Using r2SCAN+rVV10 in VASP, we seek the pressure for which the mean nearest-neighbour distance of Ni2CuSn (F-43m) comes to 2.5496 Å, allowing a tolerance of 0.0010 Å. Only the settings 0, 1.5, 3, 4.5 and 6 GPa were available for the calculations, and any answer must be drawn from them.

A first calculation at 0 GPa gives 2.5606 Å. The value so far was too high. Because pressure usually brings the atoms closer together, the next run used 1.5 GPa, which gave 2.5533 Å. The previous step moved toward the target without reaching it, so we continue to 4.5 GPa, which yields 2.5396 Å. Following a linear estimate of about 2.3 GPa from the last two runs, we take the closest available setting, 3 GPa, which gives 2.5463 Å. Between 1.5 GPa and 3 GPa, two neighbouring settings, the result crosses 2.5496 Å, but neither value is close enough to count. The best available is 3 GPa, which gives 2.5463 Å. Interpolating linearly between the two suggests that the target would be met at about 2.3 GPa.